# Crystals that contain magnesium: selection of a candidate by maximum zone-centre phonon frequency without LO shift

This search examines 14 crystals that contain magnesium for a maximum zone-centre phonon frequency without LO shift of 257.7 cm⁻¹, with a tolerance of 9.0 cm⁻¹. Each candidate is calculated individually with PET-OMAD-S, using UPET 0.3.1. The mean atomic mass of each candidate is already known and is listed below.

| candidate | structure | mean atomic mass (u) |
|---|---|---|
| Mg4TiN4 | P-43m | 22.35 |
| Mg2Zn2Te3Se | Fmm2 | 80.14 |
| MgSiAs2 | P3m1 | 50.56 |
| Rb2Mg5Sn3 | I4/mmm | 64.86 |
| MgZnSn | half-Heusler | 69.46 |
| MgAgAuSn | F-43m | 111.96 |
| SrMgTe4 | P2_1/c | 103.72 |
| MgTa3 | Pm-3n | 141.79 |
| MgSn2Br6 | P-31m | 82.35 |
| Mg2AsI | P3m1 | 62.61 |
| Li3MgGa4 | P-4m2 | 40.50 |
| Mg5TeSe4 | I-4m2 | 56.50 |
| MgSiGe | R3m | 41.67 |
| MgAl4 | C2/m | 26.45 |

For crystals that contain magnesium, earlier results indicate that the maximum zone-centre phonon frequency without LO shift is mostly lower where the mean atomic mass is higher. This trend is used to choose the next candidate.

Mg5TeSe4 is calculated first. Its maximum zone-centre phonon frequency without LO shift is 306.1 cm⁻¹.

Since the result is too high, the search moves to a higher mean atomic mass. The candidate MgZnSn, whose mean atomic mass is 69.46 u, gives 195.2 cm⁻¹.

According to a linear estimate based on the last two results, the target corresponds to a mean atomic mass of about 62.16 u. Mg2AsI, at 62.61 u, is the closest candidate remaining and gives 328.6 cm⁻¹.

This is too high, so a crystal with a higher mean atomic mass is taken next. The choice is Rb2Mg5Sn3, with a mean atomic mass of 64.86 u, and it gives 260.9 cm⁻¹.

It is thus the crystal that was sought, and the search ends here.